The aim is to identify the pressure for which SiGeO4 (P6_3) exhibits a minimum direct gap of 4.57 eV within 0.02 eV. The calculations employ WC as implemented in GPAW. Calculations could be carried out only at 0, 3, 6, 9 and 12 GPa.

An initial calculation at 0 GPa yields 4.28 eV.

A result that is too low at the outermost setting leaves only one direction open. The subsequent run therefore used 6 GPa, for which the value was 4.50 eV.

A linear estimate from the last two runs gives about 7.9 GPa. The nearest setting that can be used is 9 GPa, yielding 4.57 eV.

This falls within the tolerance, and the search is accordingly concluded.